Calculations with PBE in VASP 6.6.1 locate the strain along [11-20] under uniaxial stress that brings the volume per atom of In3BiO6 (R3) to 14.17 Å³, within 0.01 Å³. Values exist only at 0, +1, +2 and +3 %, with no intermediate settings.

Initially, at 0 %, the value is 14.13 Å³.

The value so far is too low. Since stretching a crystal usually gives it more volume, the next run uses +2 %, which gives 14.21 Å³.

By a straight line through the two latest runs, the target lies at about +1.0 %, so +1 % is next, giving 14.17 Å³.

This is within the tolerance of the target, and the search ends.